**Choosing the share of Ca replaced by Mg that gives CaF2 (fluorite) a wanted electronic permittivity**

The task is to find the share of Ca replaced by Mg that gives CaF2 (fluorite) an electronic permittivity of 2.254. The result may differ from the target by 0.010. Each run uses PBEsol in VASP. The only settings that can be computed are 0, 25, 50, 75 and 100 %.

We begin with a run at 0 %. This gives 2.313.

With the starting setting at the edge of what is available and its result above the target, the search can only proceed in one direction. It moves to 25 %, where the calculation returns 2.287.

Drawing a straight line through the last two results gives about 57 % for the target. The nearest setting available is 50 %. It yields 2.249.

This value is close enough to 2.254. The search ends after three runs.